### Finding the biaxial strain in the (100) plane that gives AgAu (P4/mmm) its desired volume per atom

Calculations with SevenNet-l3i5, performed in SevenNet, are used to locate the biaxial strain in the (100) plane at which AgAu (P4/mmm) has a volume per atom of 18.16 Å³, within 0.01 Å³. Calculations are available only at the following settings: -0.5, 0, +0.5 and +1 %.

An initial run is made at 0 %, and it gives 18.04 Å³.

It is well established that stretching a crystal usually gives it more volume. As the current result was too low, the setting +1 % was the sensible next choice, and it returned 18.16 Å³. The value is acceptably close to 18.16 Å³, and no further runs are required.